Search over biaxial strain in the (001) plane for a target density in SrTaNO2 (I4/mcm)

Using UPET 0.3.1 with PET-MAD-S 1.6, we look for the biaxial strain in the (001) plane at which the density of SrTaNO2 (I4/mcm) comes to 7.76 g/cm³, to within 0.03 g/cm³. At settings other than -2.4, -1.2, 0, +1.2 and +2.4 %, no runs can be done.

The search begins at 0 %, with a result of 8.06 g/cm³. So far the result is too high. Because stretching a crystal usually lowers its density, the search turns to +2.4 %. The run there gives 7.76 g/cm³. Target reached: +2.4 % gives 7.76 g/cm³, close enough to 7.76 g/cm³, after two runs in all.